**Target minimum direct gap within crystals that contain germanium**

Goal: find which of 13 crystals that contain germanium has a minimum direct gap of 1.498 eV, within 0.200 eV. We calculate the minimum direct gap one candidate at a time with HSE03 in VASP. The crystal structures were relaxed beforehand with PBE. The mean atomic mass of each candidate is already known:

| candidate | structure | mean atomic mass (u) |
|---|---|---|
| GeSnO4 | Pnc2 | 42.56 |
| Si2GeC3 | P6_3mc | 27.47 |
| SiGeO4 | P2 | 27.45 |
| Si3Ge7 | Cm | 59.27 |
| SiGe7 | P-43m | 67.06 |
| TiGeO4 | Cmmm | 30.75 |
| Sc2GeTe2Se2 | Imm2 | 82.24 |
| Si5GeN8 | Pm | 23.22 |
| La3Ge2N3O4 | Immm | 55.67 |
| SrMoGeO6 | P312 | 39.13 |
| GeSn2Te2Se | P-3m1 | 107.37 |
| Si2GeSn3 | P3m1 | 80.82 |
| Ti2GePbO6 | I4mm | 47.16 |

Earlier results for crystals that contain germanium show that those with a higher mean atomic mass mostly have a smaller minimum direct gap, which helps pick the next candidate.

1. We started with GeSn2Te2Se. Its minimum direct gap comes out at 0.223 eV.
2. That falls short. Trying a lower mean atomic mass with Sc2GeTe2Se2 (82.24 u) gives 0.890 eV.
3. A straight line through the last two results puts the target at a mean atomic mass of about 59.33 u. Of those left, Si3Ge7 (59.27 u) is closest, and it gives 1.179 eV.
4. Drawing a straight line through the two latest points suggests a mean atomic mass near 33.92 u. So next is TiGeO4 (30.75 u): 2.530 eV.
5. The linear estimate points to a mean atomic mass of about 52.54 u. Closest among the rest is La3Ge2N3O4, with 55.67 u. Result: 1.632 eV.

That settles it: this is the crystal we were looking for.